Finding the biaxial strain in the (110) plane that gives Ba2TiSnO6 (P4/mmm) a chosen density

For Ba2TiSnO6 (P4/mmm) we are looking for the biaxial strain in the (110) plane that gives a density of 6.774 g/cm³, with a tolerance of 0.010 g/cm³. The calculations use rigid-ion Morse in LAMMPS. Keep in mind that runs are possible only at -2.25, -1.5, -0.75 and 0 %, and at no other setting.

First we try -0.75 %. The result is 6.705 g/cm³. The result is too low. It helps to recall that stretching a crystal usually lowers its density. Following that, we try -2.25 %, which gives 6.842 g/cm³. A straight line through the last two runs reaches the target at about -1.51 %. The nearest setting we can use is -1.5 %, and it gives 6.774 g/cm³. This is close enough to 6.774 g/cm³, and we can stop after three runs.